# Tuning the minimum direct gap of Pb2SeS (P4/mmm) by biaxial strain in the (001) plane

The question is at which biaxial strain in the (001) plane the minimum direct gap of Pb2SeS (P4/mmm) comes to 0.43 eV to within 0.01 eV. It is answered by calculations with r2SCAN in VASP 6.6.1. Only the settings -1.5, -0.75, 0, +0.75 and +1.5 % are available for the calculations.

Starting at 0 %, the calculation yields 0.57 eV. Too high. To learn which direction lowers it, the next run is at +1.5 %, which gives 0.67 eV. On a linear estimate the target lies at about −2.10 %. Of the settings available, −1.5 % is nearest. It gives 0.43 eV. The result agrees with the target of 0.43 eV to within the tolerance, so the search is complete after three runs.

All calculations performed are summarised in the following table, in chronological order.

```
strain (%)  minimum direct gap (eV)
0                              0.57
1.5                            0.67
−1.5                           0.43
```